# Identifying a crystal with the target Debye temperature among crystals of space group R3m

The aim is to find, among 12 crystals of space group R3m, a crystal whose Debye temperature is within 8 K of 186 K. Each candidate is calculated in turn with MACE-MPA-0 in MACE.

From earlier calculations, the candidates have the following mean nearest-neighbour distances.

| candidate | mean nearest-neighbour distance (Å) |
|---|---|
| SiGe9 | 2.4541 |
| Al2Ga3As3N2 | 2.1946 |
| Sn2Pb3Se4S | 3.0355 |
| AlCu2Ag2 | 2.6383 |
| HfTiNb2Si4 | 2.5583 |
| GaTlP2 | 2.4373 |
| TiVC | 2.0566 |
| In7Sb3P4 | 2.6467 |
| ZrHfCO | 2.2703 |
| SrLi3AuSb2 | 2.8394 |
| TaAlWC | 2.3075 |
| AlInCdO4 | 2.0172 |

Since earlier results for crystals of space group R3m show that a larger mean nearest-neighbour distance mostly goes with a lower Debye temperature, the choice follows this trend.

The search begins with SiGe9, with a Debye temperature of 345 K. This is too high, so a crystal with a larger mean nearest-neighbour distance follows: Sn2Pb3Se4S (3.0355 Å), which gives 187 K. This is the crystal sought, and the search ends.